Goal: a volume per atom of 11.591 Å³ (tolerance 0.050 Å³) for MgCo6Ge6 (P6/mmm), by adjusting the share of Ge replaced by Si. Method: PBEsol in the unnamed plane-wave code. In this setup, runs are possible only at 0, 33.3, 66.7, 83.3 and 100 %.

I started at 33.3 % and obtained 12.286 Å³.

With the value too high and only one run done, I chose 66.7 % as a probe. It gave 11.918 Å³.

From a straight line through the last two runs I expected the target near 96 %. The run at 100 %, the nearest setting, gave 11.571 Å³.

The result lies within the tolerance of the target, so no further runs are needed.